The search covers 14 crystals of four elements, with a target elastic constant C12 of 175 GPa and a tolerance of 2 GPa. Calculations are made with PET-OMAD-S in UPET 0.3.1, one candidate at a time. The table below lists the mean nearest-neighbour distance of every candidate, as obtained in earlier calculations.

| candidate | mean nearest-neighbour distance (Å) |
|---|---|
| Al2Ga4As3P3 (P3m1) | 2.3900 |
| Ga2BSbAs2 (I-4m2) | 2.3400 |
| Y6InPbC2 (P4/mmm) | 2.6258 |
| Ge2SnSe2S (P3m1) | 2.6904 |
| Ba2SbPS6 (Fm-3m) | 2.5426 |
| MgZn2SeS2 (P3m1) | 2.3743 |
| Ga4Sb2AsP (R3m) | 2.4776 |
| TaWCO (P3m1) | 2.0273 |
| SrZnAsF (P4/nmm) | 2.5094 |
| Cu2Ag2TeSe (P4mm) | 2.6626 |
| VW3Si7Ge (I4mm) | 2.5614 |
| GaIn2SbP2 (P3m1) | 2.5383 |
| ZnSiBiAs (R3m) | 2.4548 |
| CdSnAsN (R3m) | 2.3207 |

For crystals of four elements, earlier calculations indicate that the elastic constant C12 is mostly lower where the mean nearest-neighbour distance is larger. Candidates are selected with this in mind.

The first candidate is ZnSiBiAs, with an elastic constant C12 of 41 GPa. The result is too low. TaWCO, whose mean nearest-neighbour distance is smaller at 2.0273 Å, follows and gives 176 GPa. With two runs made in total, this crystal is identified as the one sought.